### Biaxial strain in the (100) plane required for a chosen minimum direct gap in Cd2SnO4 (Pbam)

Target: a minimum direct gap of 1.92 eV for Cd2SnO4 (Pbam), to within 0.02 eV, by varying the biaxial strain in the (100) plane. Calculations were done with evGW@r2SCAN in VASP 6.6.1. All structures were relaxed with HSE06 before these calculations. Only -2.4, -1.2, 0, +1.2 and +2.4 % can be used as settings for the runs.

Starting at +2.4 %, we obtain 1.83 eV. The opening run used the end setting and fell short. Only one side of the range is left to try, so the next run uses 0 %, giving 2.05 eV. Linearly, the target should lie near +1.4 %. The closest setting available is +1.2 %, and it gives 1.93 eV. That meets the tolerance, and the search finishes after three runs.